Which of these 13 films with (110) faces comes to an ionisation energy of 5.56 eV within 0.09 eV? Candidates are taken one at a time, with PBEsol calculations in VASP 6.6.1.

From earlier work, the band gap of each candidate is as follows.

| candidate | crystal structure | film | band gap (eV) |
|---|---|---|---|
| MgZn2O3(110) | – | 9 Å, Mg at the surface | 0.8 |
| Mg2P2O7(110) | C2/m | 15.0 Å | 5.0 |
| BaWO4(110) | I4_1/amd | 5.7 Å | 4.7 |
| Ba2YNbO6(110) | Fm-3m | 8.9 Å | 2.4 |
| CuBr(110) | zinc blende | 15.8 Å | 0.9 |
| Cd3TeSe2(110) | Cmc2_1 | 13.0 Å | 1.2 |
| CdTe(110) | zinc blende | 20.6 Å | 1.0 |
| CaV2O6(110) | C2/m | 13.7 Å | 2.6 |
| CdS(110) | zinc blende | 8.3 Å | 1.7 |
| LuVO4(110) | I4_1/amd | 4.9 Å | 3.0 |
| KNaCl2(110) | – | 9 Å, Na at the surface | 4.1 |
| CuCl(110) | zinc blende | 9.4 Å | 1.1 |
| HgSe(110) | zinc blende | 8.7 Å | 0.5 |

Previous results suggest that, for films with (110) faces, the ionisation energy is mostly higher where the band gap is larger. Candidates are picked with this in mind. We begin with LuVO4(110). Its ionisation energy is calculated as 7.71 eV. That is too high, so a crystal with a smaller band gap is next: HgSe(110), whose band gap is 0.5 eV. It gives 5.29 eV. Linear estimate from the last two results: a band gap of about 0.8 eV. The closest remaining candidate is MgZn2O3(110), at 0.8 eV, which gives 4.32 eV. The result for MgZn2O3(110) moved away from the target, against the rule of thumb, so band gap is not all that counts. The search goes on. As the result is below the target, the next candidate should have a larger band gap. CaV2O6(110), at 2.6 eV, comes out at 7.36 eV. The last two results, joined by a straight line, point to a band gap of about 1.5 eV. Running CdS(110) (1.7 eV), the nearest remaining, gives 6.00 eV. On a straight line through the last two results, the target would lie at a band gap of roughly 1.4 eV. Among the remaining candidates Cd3TeSe2(110) comes closest, with 1.2 eV. It gives 5.58 eV. That is the one. Six runs in all.